## Looking through films that contain iodine for a given surface energy

The task here is to find, among 8 films that contain iodine, a crystal whose surface energy is 0.600 J/m² within 0.020 J/m². Each candidate is calculated in turn with MACE-MPA-0+D3(BJ) in MACE 0.3.16. We begin from the mean nearest-neighbour distance of the candidates, taken from earlier calculations and given in the table that follows.

```
candidate	crystal structure	film	mean nearest-neighbour distance (Å)
Cs3I2Br(100)	Cmmm	9.4 Å	3.796
PtI2(001)	P2_1/c	6.7 Å	2.617
Cs2GeI6(111)	Fm-3m	13.1 Å	3.065
MgZnPI(11-20)	P3m1	4.3 Å	2.376
Cd2P3I(001)	C2/c	11.1 Å	2.481
BiSI(010)	Pnma	8.3 Å	2.729
CsTlICl(110)	P4mm	10.2 Å	3.190
CsICl2(10-10)	R-3m	7.2 Å	2.806
```

For films that contain iodine, earlier results indicate that the surface energy is mostly lower where the mean nearest-neighbour distance is larger. The choice of candidates follows this trend. The first candidate is Cd2P3I(001). Its surface energy is 0.740 J/m². We are above the target, so a crystal with a larger mean nearest-neighbour distance comes next. For CsICl2(10-10), with 2.806 Å, the value is 0.196 J/m². A linear estimate based on the last two points places the target at a mean nearest-neighbour distance of roughly 2.565 Å. We therefore calculate PtI2(001), whose mean nearest-neighbour distance of 2.617 Å is closest, and obtain 0.605 J/m². Since the result falls within the tolerance, the search ends with this crystal.